The biaxial strain in the (11-20) plane required for a target onset of strong absorption in MgSiO3 (R-3)

A series of TASK calculations with VASP 6.6.1 was used to identify the biaxial strain in the (11-20) plane at which the onset of strong absorption of MgSiO3 (R-3) comes to 10.1 eV, within 0.1 eV. Prior to these calculations, the geometries were relaxed with HSE06. Calculations are available only at the following settings: -3, -1.5, 0, +1.5 and +3 %.

The first run, at 0 %, gives 9.5 eV. This is too low, and since the direction of change is not yet known, a second run was made at -1.5 %. It gives 9.8 eV. The straight line through the last two points meets the target at roughly -3.0 %. We therefore ran -3 %, the nearest available setting, and obtained 10.1 eV. This agrees with the target of 10.1 eV within the tolerance, and the search ends after three runs.